**Data on W3MoSe2S6 (P3m1): strain along [11-20] under uniaxial stress and the resulting minimum direct gap**

This section records a search for the strain along [11-20] under uniaxial stress that brings the minimum direct gap of W3MoSe2S6 (P3m1) to 1.032 eV, with a tolerance of 0.010 eV. All runs use optB88-vdW in CP2K. Calculations are available only at the following settings: -1.5, 0, +1.5 and +3 %.

A first calculation at +3 % gives 0.833 eV.

With the first value too low at an end of the available range, all remaining settings lie on one side of it. Next comes +1.5 %, at which the result is 0.901 eV.

A straight line through the last two runs reaches the target at about -1.4 %. The nearest available setting is -1.5 %, which gives 1.031 eV.

With 1.031 eV at -1.5 %, the target is reached.